In this example we want to find the thickness of a film with (001) faces at which the mean nearest-neighbour distance of CoIrSi2 (P2_1) comes to 2.3508 Å, within 0.0010 Å. We answer this with calculations using SevenNet-0 in SevenNet. Only 4.6, 9.2, 13.9 and 18.5 Å are available as settings for the runs, and any answer must be chosen from among them.

The first run is made at 9.2 Å and gives a value of 2.3433 Å. So far the result is too low. With only one point we do not know which way the setting should move, so a second run at 13.9 Å follows, giving 2.3485 Å.

Since the direction was right but the distance too small, the next run is at 18.5 Å, which yields 2.3511 Å. With 2.3511 Å at 18.5 Å, we have reached the target of 2.3508 Å. The search took three runs.